## Matching a wanted ionisation energy within films that contain selenium

We search 11 films that contain selenium for an ionisation energy of 5.21 eV, within 0.07 eV, running PBE in the unnamed code on a single candidate at each step.

For each candidate, earlier calculations supply the mean nearest-neighbour distance, shown in the table that follows.

```
candidate         crystal structure    film  mean nearest-neighbour distance (Å)
Pb4TeSeS2(11-20)                R3m   6.6 Å                               2.7600
MnZn4Se5(11-20)                 R3m   8.2 Å                               2.4368
Pb5Se3S2(110)                  C2/m   4.1 Å                               2.7340
Li3PSe2S2(100)              P-42_1m   9.2 Å                               2.2591
SnPbSeS(11-20)                  R3m  10.7 Å                               2.6970
Rb2Se(110)             antifluorite   5.7 Å                               3.3597
InCuSe2(110)                  I-42d   8.3 Å                               2.4396
Sn4PbTe4Se(110)                I4mm   6.4 Å                               2.9251
Cd5Se4S(100)                   Imm2   8.7 Å                               2.5853
Pb6Te2SeS3(110)                P2/m   3.8 Å                               2.7667
KSbSe2(001)                    P2/c   6.3 Å                               2.7434
```

For films that contain selenium, earlier results indicate that the mean nearest-neighbour distance and the ionisation energy mostly move in opposite directions. The search therefore picks candidates by their mean nearest-neighbour distance.

The search begins with Cd5Se4S(100). Its ionisation energy comes out at 5.78 eV. This is too high, so the next candidate has a larger mean nearest-neighbour distance: Pb6Te2SeS3(110), at 2.7667 Å. It gives 4.20 eV. The last two results suggest, by a linear estimate, a mean nearest-neighbour distance of about 2.6507 Å, so the next candidate is SnPbSeS(11-20) (2.6970 Å). Its result is 4.40 eV. The search ends here without a match. The results so far and the search rule place the wanted crystal at mean nearest-neighbour distance between 2.5853 Å and 2.6970 Å, but none of the untried candidates falls in that range. The closest result is that of Cd5Se4S(100), at 5.78 eV.